## Finding the pressure that gives In2CoCu (P-6m2) a desired maximum atomic spin moment

The aim here is to find the pressure at which In2CoCu (P-6m2) has a maximum atomic spin moment of 0.72 μB to within 0.02 μB. We address this with PBEsol in VASP. Runs are available at 0, 3, 6, 9 and 12 GPa and at no other settings.

A first run at 12 GPa returns 0.55 μB.

Because the first run was already at a limit of the range and came out too low, the remaining choices all fall on one side. 9 GPa was next in line and produced 0.59 μB.

Following a straight line through the two most recent runs, we expect the target around -0.8 GPa. At 0 GPa, the nearest available setting, we obtain 0.86 μB.

The linear estimate based on the last two runs is about 4.7 GPa. Running at 6 GPa, the nearest setting on offer, gives 0.64 μB.

From a straight line through the last pair of results, the target should be reached near 3.8 GPa. The nearest setting available to us is 3 GPa, and it yields 0.73 μB.

The result falls within the tolerance, so this setting is the one we keep.

The runs are gathered below, in the same order in which they were performed.

```
pressure (GPa)  max. spin moment of an atom (μB)
12                                          0.55
9                                           0.59
0                                           0.86
6                                           0.64
3                                           0.73
```